Searching crystals that contain gallium for a wanted minimum optical phonon frequency

We looked for a crystal with a minimum optical phonon frequency of 123 cm⁻¹, give or take 4 cm⁻¹, among 15 crystals that contain gallium. Candidates were calculated one by one with PET-OMat-S+D3(BJ) in UPET 0.3.1. From earlier calculations, the candidates have the following values of mean nearest-neighbour distance:

| candidate | mean nearest-neighbour distance (Å) |
|---|---|
| AlGaIn2P4 (P-4m2) | 2.4184 |
| AlGaInN3 (C2/m) | 2.1050 |
| GaInSe2 (Pm) | 2.5542 |
| Sc5GaInN7 (Cm) | 2.2052 |
| ZnGa4CdSe8 (C2) | 2.4497 |
| AlGa2As3 (Cm) | 2.4562 |
| Ga5InSe6 (Cm) | 2.4844 |
| Ga2InN3 (C222) | 1.9990 |
| GaTlS2 (P-6m2) | 2.4851 |
| AlGa4As5 (I-4) | 2.4571 |
| AlGaInSb3 (Cm) | 2.6877 |
| GaInAs2 (P3m1) | 2.5131 |
| GaInTe2 (P-3m1) | 2.7014 |
| Al3Ga3AsP5 (P3m1) | 2.3703 |
| Ga3Se2S (Cm) | 2.4095 |

In earlier results for crystals that contain gallium, the ones with a larger mean nearest-neighbour distance have mostly had a lower minimum optical phonon frequency. We use this to pick the next candidate.

First up is GaInTe2. Its minimum optical phonon frequency comes out at 19 cm⁻¹.

Too low. We move to a smaller mean nearest-neighbour distance and try AlGaInN3 (2.1050 Å), which gives 109 cm⁻¹.

A straight line through the last two results puts the target at a mean nearest-neighbour distance of about 2.0122 Å. Of the crystals left, Ga2InN3 comes nearest (1.9990 Å) and gives 120 cm⁻¹.

This crystal is the one we were after, and the search ends.